Among 13 crystals that contain oxygen, a crystal is sought with a minimum direct gap of 2.6 eV, within a tolerance of 0.1 eV. The minimum direct gap of each candidate is calculated in turn with PBEsol, using VASP.

For each candidate, the formation energy has been determined in earlier calculations. These values are collected below.

\begin{tabular}{lrr}
\hline
candidate & structure & formation energy (eV/atom) \\
\hline
CsCdHCO3 & P-6m2 & -1.14 \\
ScV2GaO8 & P-1 & -2.55 \\
Li12Ga4SO11 & Amm2 & -1.76 \\
Sr2TiO4 & I4/mmm & -3.18 \\
SrTaNO2 & Ama2 & -2.53 \\
MgSnO2 & Pmmn & -1.78 \\
ZrHf2SnO8 & P1 & -3.15 \\
CaHfAl2O6 & I-42m & -3.18 \\
NaLaHf2O6 & I-42m & -3.36 \\
LuYZr2O7 & Imma & -3.59 \\
TaVO4 & Cmc2\_1 & -2.49 \\
HfSnO3 & P4mm & -2.60 \\
LaLuTa2O8 & P2 & -3.34 \\
\hline
\end{tabular}

Previous results for crystals that contain oxygen indicate that the minimum direct gap is mostly smaller where the formation energy is higher. This relation informs the selection. CsCdHCO3 is calculated first and gives 0.6 eV. This result is too low, so a crystal with a lower formation energy is taken next: TaVO4, with a formation energy of -2.49 eV/atom. It gives 0.7 eV. Since the value falls short of the target, the next candidate should have a lower formation energy. The choice falls on LuYZr2O7 (-3.59 eV/atom), which gives 2.5 eV. This crystal is therefore the one sought, and the search ends.